A survey of potassium vacancies for a prescribed defect formation energy

Which of 8 potassium vacancies has a defect formation energy of 1.4 eV, to within 0.1 eV? To answer this, the defect formation energy is calculated with PET-OMat-S in UPET for one candidate at a time.

The candidates, together with their outward shifts of the neighbours from earlier calculations, are listed below.

```
candidate  crystal structure                                                                              defect  mean outward shift of neighbours (Å)
CsK3IBr3               Pm-3m                                                         K vacancy, cell of 31 atoms                                  0.22
RbKSn2O3                R-3m                                                         K vacancy, cell of 27 atoms                                  0.17
KTaO3       cubic perovskite                                                         K vacancy, cell of 34 atoms                                  0.02
K2NaCl3                P-3m1                                                         K vacancy, cell of 23 atoms                                  0.09
K2PdCl4               P4/mmm               K vacancy, +0.75% biaxial strain in the (001) plane, cell of 27 atoms                                  0.10
K4Li2AsP                Amm2    K vacancy (site 2 of 2), −3% biaxial strain in the (001) plane, cell of 31 atoms                                 −0.13
K4ZnP2                  R-3m  K vacancy (10-fold site), +1% biaxial strain in the (0001) plane, cell of 27 atoms                                 −0.11
KSnP                  P6_3mc                                                         K vacancy, cell of 23 atoms                                  0.03
```

In earlier results for potassium vacancies, the outward shift of the neighbours and the defect formation energy mostly rise together, those with a larger outward shift of the neighbours having a higher defect formation energy. This serves as a guide to the choice.

The K vacancy in K2PdCl4 is calculated first and gives 4.1 eV. The result lies above the target. A candidate with a smaller outward shift of the neighbours is therefore selected, namely the K vacancy in K4Li2AsP, at −0.13 Å, and its calculation yields 0.7 eV. On a linear estimate, the target should be met at an outward shift of the neighbours near −0.08 Å. The K vacancy in K4ZnP2, with an outward shift of the neighbours of −0.11 Å, is the nearest of the remaining crystals and gives 1.2 eV. To raise the result, the search moves to a larger outward shift of the neighbours, selecting the K vacancy in KTaO3 (0.02 Å). The value obtained is 3.5 eV. The search concluded without a result after four runs. Taken together with the guiding criterion, the computed values indicate an outward shift of the neighbours between −0.11 Å and 0.02 Å for the sought crystal, but no untried candidate lies within that range. Of the crystals studied, the K vacancy in K4ZnP2 came nearest, with 1.2 eV.